Finding the pressure for a set band gap in AlB2SbP2 (P3m1)

Runs with HSE06@PBE in GPAW determine the pressure at which AlB2SbP2 (P3m1) has a band gap of 0.76 eV, within 0.02 eV. The crystal structures come from an earlier relaxation with a different method, PBE. Only the settings 0, 2.5, 5 and 10 GPa are available for this search.

The search begins at 0 GPa, which yields 1.10 eV.
The first result, from a setting at the end of the range, lies above the target. The remaining settings all lie on one side, and the search picks 5 GPa from them. This run returns 0.94 eV.
By a linear estimate from the last two runs, the target lies at about 10.6 GPa. At the nearest setting, 10 GPa, the result is 0.75 eV.
With this result inside the tolerance, the search concludes after three runs.

The table that follows collects the runs described above in chronological order.

```
pressure (GPa)  band gap (eV)
0                        1.10
5                        0.94
10                       0.75
```